For In4Se3S (P3m1), the biaxial strain in the (0001) plane is sought that brings the density to 5.294 g/cm³, within 0.010 g/cm³, using PBE+D3(BJ) calculations in GPAW 26.7.0. Calculations are available only at -2, -1, 0, +1 and +2 %.

At 0 %, the first run yields 5.351 g/cm³. The current value is too high, and stretching a crystal usually lowers its density. This points to +2 % as the next setting. It gives 5.233 g/cm³. A straight line through the two latest results meets the target near +1.0 %, so the next run uses +1 % and gives 5.289 g/cm³. This matches the target within the tolerance. The search ends here, after three runs.